### Ni3Au3Sn2 (R-3m): in-plane stress against biaxial strain in the (11-20) plane

We look for the biaxial strain in the (11-20) plane at which Ni3Au3Sn2 (R-3m) has an in-plane stress of 0.4 GPa. A deviation of up to 0.1 GPa is accepted. Each run is a PBEsol calculation with the unnamed code. The list of possible settings is fixed: -1.5, -0.75, +0.75 and +1.5 %. Runs at other settings are not possible.

We start at +1.5 %. The result is 0.8 GPa.

So far the result is too high. From physics, more stretching needs more tensile stress. The next setting is chosen on the side this points to. +0.75 % gives 0.4 GPa. That is close enough to 0.4 GPa. We stop after two runs.